### Setting the lattice parameter a of Sr2TiPbO6 (I4/m) by share of Sr replaced by Ca

We need the share of Sr replaced by Ca that brings the lattice parameter a of Sr2TiPbO6 (I4/m) to 5.566 Å, within 0.005 Å. Runs are made with PBEsol in the unnamed plane-wave code. The run grid is fixed at 0, 25, 50, 75 and 100 %. Points between these settings cannot be run.

Run 1 at 100 % gives 5.544 Å.

Run one was made at an extreme setting and came out too low. That leaves settings on one side only. 50 % is next, with a result of 5.590 Å.

A linear estimate puts the target near 76 %. The run at 75 %, the nearest available, gives 5.568 Å.

The target was 5.566 Å. This result is within the tolerance, so the search stops.